This section determines the pressure that gives Hf3Ti3C4 (P3m1) a lattice parameter c of 15.4559 Å, within 0.0300 Å, from r2SCAN calculations in VASP. The available settings are limited to 0, 4, 8, 12 and 16 GPa.

We start at 0 GPa and obtain 15.7567 Å. The current value is too high. Since pressure usually shortens the lattice parameters, the next run uses 8 GPa and gives 15.4395 Å. This value is within the tolerance, which ends the search.